## Searching crystals that contain germanium for a chosen minimum direct gap

Calculations with optB88-vdW in VASP are used to find which of 12 crystals that contain germanium has a minimum direct gap of 2.890 eV. Candidates are taken one by one, and a deviation of up to 0.100 eV is accepted. Relaxation of the structures was done earlier, using PBE. The known mean atomic masses of the candidates are listed below.

| candidate | structure | mean atomic mass (u) |
|---|---|---|
| SiGe | zinc blende | 50 |
| SiGeSnO6 | P2 | 35 |
| Ge2TeS | Cm | 76 |
| Si7Ge5 | P3m1 | 47 |
| Si3Ge | P2/m | 39 |
| GePb3TeSe3 | Cm | 132 |
| Ti2GeO6 | C222 | 29 |
| SiGe | Pnma | 50 |
| GeSnSe2 | R3m | 87 |
| Si5Ge | P3m1 | 36 |
| SiGe | Cm | 50 |
| GeSnTeSe | R3m | 99 |

Earlier results for crystals that contain germanium show that those with a higher mean atomic mass mostly have a smaller minimum direct gap. This guides the choice of the next candidate.

The first calculation, for SiGe (Pnma), gives 0.266 eV. Since the value is too low, Ti2GeO6 is chosen next for its lower mean atomic mass, 29 u. It gives 3.620 eV. Joining the last two results by a straight line suggests a mean atomic mass of about 34 u. SiGeSnO6, at 35 u, is the nearest remaining candidate and gives 2.660 eV. Given the rule of the search and the results of three runs, the wanted mean atomic mass should be between 29 u and 35 u. No candidate that has not yet been tried has a value in that span, so the search ends without a match. The best result was 2.660 eV, for SiGeSnO6.